## What shear strain between [0001] and [1-100] gives Ti (hcp) the mean nearest-neighbour distance we are after

The question is simple: for which shear strain between [0001] and [1-100] does the mean nearest-neighbour distance of Ti (hcp) come to 2.8457 Å, within a margin of 0.0040 Å? Calculations with r2SCAN in the unnamed code supply the answer. Only certain settings are open to the calculations here, namely 0, +1.8, +3.6 and +5.4 %.

At 0 %, the starting point, the result is 2.8711 Å. The search began at an extreme setting, and the result came out too high. That leaves settings on one side only. Trying +3.6 % next gives 2.8224 Å. If the last two results are joined by a straight line, the target lies at about +1.9 %. The nearest setting available, +1.8 %, gives 2.8467 Å. That is within the tolerance, so the search stops here.